To answer at which pressure the lattice parameter a of CsCaF3 (cubic perovskite) reaches 4.36 Å within 0.01 Å, runs with WC in Quantum ESPRESSO are carried out. Only the settings 0, 2, 4 and 6 GPa were available for the runs.

The first run, at 0 GPa, gives 4.49 Å. It is known that pressure usually shortens the lattice parameters. With the present value too high, the next run therefore uses 2 GPa, which yields 4.44 Å.

According to a linear estimate from the last two runs, the target lies near 5.2 GPa. The closest available setting, 6 GPa, gives 4.36 Å. Since this result is close enough to the target of 4.36 Å, the search ends.